# Selecting from crystals of space group Pm by minimum direct gap

Target: a minimum direct gap of 1.92 eV, tolerance 0.07 eV, among 13 crystals of space group Pm. The calculations use rev-vdW-DF2 in VASP 6.6.1 and treat one candidate at a time. The volume per atom of each candidate is known from earlier calculations and appears below.

<table>
<tr><th>candidate</th><th>volume per atom (Å³)</th></tr>
<tr><td>Al3B5N8</td><td>10.7</td></tr>
<tr><td>Si3Ge</td><td>21.1</td></tr>
<tr><td>In8Se7S</td><td>29.5</td></tr>
<tr><td>WMoSeS3</td><td>18.5</td></tr>
<tr><td>Ge2Pb2TeSe3</td><td>28.6</td></tr>
<tr><td>Mo4Te5Se3</td><td>23.5</td></tr>
<tr><td>Pb8TeSe5S2</td><td>29.3</td></tr>
<tr><td>Ga8Se7S</td><td>24.5</td></tr>
<tr><td>Mo4Te7Se</td><td>24.8</td></tr>
<tr><td>Al8Se7S</td><td>24.7</td></tr>
<tr><td>Mg2CdSn5O8</td><td>17.6</td></tr>
<tr><td>Bi3SbTe6</td><td>34.4</td></tr>
<tr><td>MoSeS</td><td>19.2</td></tr>
</table>

For crystals of space group Pm, earlier results link a larger volume per atom to a smaller minimum direct gap in most cases. The search uses this to pick candidates.

We start with In8Se7S. Its minimum direct gap comes out as 0.23 eV. The value is too low. Next comes Al3B5N8, with a smaller volume per atom of 10.7 Å³, and it gives 2.16 eV. That is too high, so the next candidate has a larger volume per atom: Mg2CdSn5O8, at 17.6 Å³. It gives 1.09 eV. After three runs, no candidate remains in the expected range. Judging by the results and the rule behind the search, the wanted crystal should have a volume per atom between 10.7 Å³ and 17.6 Å³. No untried crystal lies there. The closest result comes from Al3B5N8, with 2.16 eV.